**Screening crystals of the CsCl type for a target volume per atom**

One candidate at a time, the volume per atom of 10 crystals of the CsCl type is calculated with PBEsol in VASP 6.6.1 until one comes to 21.2 Å³ within 0.7 Å³.

The candidates are listed below with their mean atomic mass, which is already known.

```
candidate  mean atomic mass (u)
LuY                         132
HfTi                        113
AlIn                         71
LiZn                         36
VFe                          53
CrW                         118
HfZn                        122
FeCo                         57
InPb                        161
CuPt                        129
```

In crystals of the CsCl type, as earlier results show, a larger volume per atom mostly accompanies a higher mean atomic mass. The search uses this as a guide.

First comes LuY. Its volume per atom is 29.5 Å³. Above target. Next is AlIn, whose mean atomic mass is lower, at 71 u. It returns 21.4 Å³. That matches the target of 21.2 Å³ within the tolerance, so this is the crystal looked for, found after two runs.